The density of Zr2NO (R-3m) as a function of the pressure

The question here is which pressure brings the density of Zr2NO (R-3m) to 7.469 g/cm³ within 0.020 g/cm³, and we address it with PBEsol in VASP. Only the settings 0, 2.5, 5, 7.5 and 10 GPa were available for the calculations, and any answer must be drawn from them.

The first run, at 2.5 GPa, gives 7.536 g/cm³.

The value so far was too high. Because pressure raises the density, the next run used 0 GPa, which gave 7.455 g/cm³.

That is close enough to the target of 7.469 g/cm³, and the search is complete after two runs.